Using PET-OMat-S in UPET 0.3.1, I calculate the shear modulus of one candidate at a time until one of 10 crystals of space group P3m1 that contain antimony reaches 22.53 GPa, within 0.60 GPa.

From earlier calculations I already know the mean nearest-neighbour distance of each candidate:

```
candidate  mean nearest-neighbour distance (Å)
AlInSbN                                   2.17
B6Sb5P                                    2.20
Ga3InSb4                                  2.72
Al3BiSbP                                  2.55
AlGaSbAs                                  2.56
AlGaInSb3                                 2.74
AlGa2Sb3                                  2.69
InAu2PdSb                                 2.79
In4Sb3P                                   2.76
GaB2Sb2As                                 2.27
```

I choose the next candidate using a trend from earlier results: in crystals of space group P3m1 that contain antimony, a larger mean nearest-neighbour distance mostly comes with a lower shear modulus.

I start with B6Sb5P, whose shear modulus comes out as 84.77 GPa. To bring the value down, I go to a crystal with a larger mean nearest-neighbour distance: InAu2PdSb (2.79 Å). It gives 10.38 GPa. The linear estimate from the last two results is a mean nearest-neighbour distance of about 2.69 Å. Among the remaining crystals, AlGa2Sb3 with 2.69 Å is nearest, and its result is 29.02 GPa. A linear estimate based on the last two results points to a mean nearest-neighbour distance of about 2.72 Å. With 2.72 Å, Ga3InSb4 is the closest candidate left. It gives 22.93 GPa. With this crystal I have found the one with 22.53 GPa, after four runs in all.